Which of the crystals of space group I-4 has the wanted band gap

This search goes through 10 crystals of space group I-4 for a band gap of 0.665 eV, within 0.060 eV. r2SCAN+D3(BJ) calculations in the unnamed code treat one candidate at a time.

The table lists the mean nearest-neighbour distance of each candidate, taken from earlier calculations.

| candidate | mean nearest-neighbour distance (Å) |
|---|---|
| LiIn2AgTe4 | 2.75 |
| Zn2SiGeSb4 | 2.60 |
| BeCu2GeTe4 | 2.49 |
| Zn2GeSnAs4 | 2.46 |
| Zn2SiGeAs4 | 2.39 |
| GaInAg2Se4 | 2.49 |
| Zn2SiGeP4 | 2.28 |
| Sc2TaVO8 | 1.87 |
| Ga2CuAgSe4 | 2.44 |
| ScAlCuAgS4 | 2.32 |

Earlier results for crystals of space group I-4 show that those with a larger mean nearest-neighbour distance mostly have a smaller band gap. This guides the choice of candidate. Sc2TaVO8 comes first. Its band gap is 2.806 eV. That is too high, so the next candidate has a larger mean nearest-neighbour distance: BeCu2GeTe4, at 2.49 Å. It gives 0.200 eV. A straight line through the last two results puts the target at a mean nearest-neighbour distance of about 2.38 Å. Zn2SiGeAs4 comes nearest among those left, at 2.39 Å, and gives 1.035 eV. Linear estimate: a mean nearest-neighbour distance of about 2.43 Å. Nearest remaining candidate: Ga2CuAgSe4, at 2.44 Å. Result: 0.640 eV. This crystal meets the target of 0.665 eV, and the search ends after four runs.